# Choice of pressure for a target maximum atomic spin moment in CoCu2SiS4 (I-42m)

The pressure at which the maximum atomic spin moment of CoCu2SiS4 (I-42m) equals 1.84 μB, to within 0.01 μB, is found by calculations in VASP 6.6.1 with PBEsol. The set of settings for which results can be obtained is limited to 0, 2.5, 5 and 10 GPa.

Starting at 2.5 GPa gives 1.87 μB. Since the value exceeds the target and one run gives no direction, the next run is at 0 GPa. The result is 1.92 μB.

Fitting a straight line to the last two runs gives roughly 4.0 GPa. The closest setting is 5 GPa, where the value is 1.82 μB. Result: no setting is within the tolerance. The target 1.84 μB is bracketed by the neighbours 2.5 GPa and 5 GPa, but both miss it. Closest: 5 GPa, with 1.82 μB. Linear estimate for the target: about 4.0 GPa.

The following table gives all runs in chronological order.

```
pressure (GPa)	max. spin moment of an atom (μB)
2.5	1.87
0	1.92
5	1.82
```